**Biaxial strain in the plane normal to [111] and the energy above the undeformed crystal of Cs2AgBiBr6 (Fm-3m)**

I wanted to know at which biaxial strain in the plane normal to [111] the energy above the undeformed crystal of Cs2AgBiBr6 (Fm-3m) reaches 4.0 meV/atom, within 0.2 meV/atom. I answered this with calculations using PBEsol in the unnamed code. Only the settings +0.63, +1.25, +1.88 and +2.5 % are open to calculation here.

My first run was at +1.25 %, and the result is 1.1 meV/atom. The current value is too low. From physics, the energy rises as the crystal is deformed further. The next setting is therefore +1.88 %, and there the value is 2.4 meV/atom. Since the step went the right way but stopped short, I continued to +2.5 %, which gives 4.1 meV/atom. The result meets the target of 4.0 meV/atom within the tolerance, so the search ends after three runs.